Search over biaxial strain in the (0001) plane for the density of MgZnSe2 (R3m)

For MgZnSe2 (R3m), the biaxial strain in the (0001) plane is sought at which the density equals 4.423 g/cm³ to within 0.008 g/cm³. The runs are done with LDA in GPAW. Runs are available only at -0.75, 0, +0.75 and +1.5 %.

Starting at 0 % gives a value of 4.409 g/cm³.
It is known that stretching a crystal usually lowers its density. The value so far being too low, −0.75 % was chosen next and gave 4.448 g/cm³.
Between the adjacent settings −0.75 % and 0 %, the result passes the target of 4.423 g/cm³. Both values miss the tolerance. The best available is 0 %, giving 4.409 g/cm³. Interpolating linearly, the target would be reached at about −0.27 %.